The aim here is to find, among 10 crystals with the rock-salt structure, one with a maximum zone-centre phonon frequency without LO shift of 535 cm⁻¹ to within 10 cm⁻¹. Each candidate gets its own optB88-vdW calculation in CP2K 2026.2, one after the other.

Here is the bulk modulus of every candidate, as found in earlier calculations.

| candidate | bulk modulus (GPa) |
|---|---|
| VC | 304.17 |
| NbC | 297.56 |
| TiC | 254.18 |
| NbN | 306.37 |
| ZrN | 253.69 |
| TiN | 279.89 |
| TaSi | 158.57 |
| PdTe | 89.34 |
| TaP | 180.65 |
| TaC | 324.88 |

Among crystals with the rock-salt structure, a higher bulk modulus has mostly gone with a higher maximum zone-centre phonon frequency without LO shift in earlier results, so that is our guide here. Starting with TiN, we get a maximum zone-centre phonon frequency without LO shift of 505 cm⁻¹. That is too low, so we moved to a crystal with a higher bulk modulus: NbC, at 297.56 GPa. It gives 503 cm⁻¹. Contrary to the rule of thumb, NbC took us further from the target. Clearly the bulk modulus doesn't decide everything, and the search goes on. Since we fell short, the next candidate is NbN, whose bulk modulus is higher at 306.37 GPa. It comes out at 373 cm⁻¹. For NbN the result moved away from the target, which shows that the bulk modulus alone does not settle it. The search continues. To bring the value up to the target, we chose a crystal with a higher bulk modulus, namely TaC at 324.88 GPa. The result is 540 cm⁻¹. With that, we have found the crystal we wanted, and no further candidates need checking.